Search among crystals that contain aluminium for a given bulk modulus

One candidate at a time, PBE calculations in VASP are used to find which of 14 crystals that contain aluminium reaches a bulk modulus of 175.08 GPa, to within 5.00 GPa.

The table below lists the formation energy for each candidate, as obtained in earlier calculations.

| candidate | formation energy (eV/atom) |
|---|---|
| ScAl2GaN4 (Cm) | −1.1586 |
| YAl2InO6 (R3) | −2.6637 |
| Y2ScAlO6 (R-3) | −3.3868 |
| AlIn (P4/mmm) | 0.1721 |
| AlGaInAsP2 (Pmm2) | −0.3866 |
| AlGaIn2O4 (P-3m1) | −1.7708 |
| Sc3AlN4 (Pmmm) | −1.6539 |
| Al3Ga2AsP4 (R3m) | −0.5109 |
| AlInS3 (R32) | −0.7424 |
| AlSnAsSe (P4/mmm) | −0.2118 |
| Al2Ga3InP6 (P3m1) | −0.4397 |
| AlBSb2 (P-4m2) | 0.2856 |
| AlInCu2O4 (C2/m) | −1.5514 |
| Ga3AlAs4 (Pm-3m) | −0.0609 |

In earlier results for crystals that contain aluminium, the bulk modulus is mostly lower where the formation energy is higher. This was taken as a guide for the search among crystals that contain aluminium. AlBSb2 is calculated first: 65.62 GPa. To raise the value, AlGaIn2O4 is calculated (formation energy −1.7708 eV/atom, lower): 136.32 GPa. From a straight line through the latest two points, a formation energy of about −2.8982 eV/atom is expected. YAl2InO6 (−2.6637 eV/atom) is calculated next: 174.69 GPa. With this result the search ends, since this crystal is the one being looked for.